### Screening crystals of space group R32 for a chosen density

The question is which of 9 crystals of space group R32 has a density of 4.81 g/cm³. A tolerance of 0.30 g/cm³ is allowed. Each candidate is calculated one at a time with r2SCAN+SOC in the unnamed plane-wave code. We already know the mean atomic mass of every candidate. The table lists these values.

| candidate | mean atomic mass (u) |
|---|---|
| InAu6Bi5 | 195 |
| Cu5Sn | 73 |
| InAg5 | 109 |
| Au5Sn | 184 |
| InAu5 | 183 |
| In5Au6Bi | 164 |
| SrSc2NbO6 | 37 |
| InCu5 | 72 |
| InPd5 | 108 |

We limit the rule to crystals of space group R32. For these, earlier results show that a higher mean atomic mass mostly means a higher density. The next candidate is chosen accordingly.

First candidate: InPd5, with a density of 11.46 g/cm³. The result lies above the target. So we move to a lower mean atomic mass. SrSc2NbO6, with 37 u, gives 4.77 g/cm³. The result meets 4.81 g/cm³. So this crystal is the answer.